The aim is to determine at which biaxial strain in the (001) plane the electron–phonon coupling constant of HfN (rock salt) reaches 0.81, within 0.01. This is addressed with calculations at the PBEsol level in the unnamed plane-wave code. Calculations are available only at 0, +1, +2 and +3 %.

At 0 %, the starting point, the calculation gives 0.72. A value that is too low at the very edge of the range leaves only one direction open. Accordingly, +1 % is tried next, with a result of 0.75.

On a linear estimate from the last two points, the target would be met at about +3.0 %. A run at +3 %, the nearest setting available, gives 0.88. A straight line through the last two runs reaches the target at about +1.9 %. The nearest available setting lies at +2 %, where the result is 0.81. The result meets the target of 0.81 within the tolerance, so the search stops after four runs.